Finding the biaxial strain in the (0001) plane that gives CrCuS2 (R3m) a wanted minimum optical phonon frequency

We want to find the biaxial strain in the (0001) plane at which the minimum optical phonon frequency of CrCuS2 (R3m) reaches 61 cm⁻¹, within 1 cm⁻¹. To answer this, we run calculations with PET-OMat-S in UPET. Our runs are limited to the settings 0, +1, +2 and +3 %.

At 0 %, our first run yields 87 cm⁻¹. I start at one end of the range, and the result is too high. This leaves settings on one side only. With +1 %, the value becomes 79 cm⁻¹. A straight line through the last two runs reaches the target at about +3.2 %. The nearest available setting is +3 %, which gives 61 cm⁻¹. Since the value is within the tolerance, the search ends.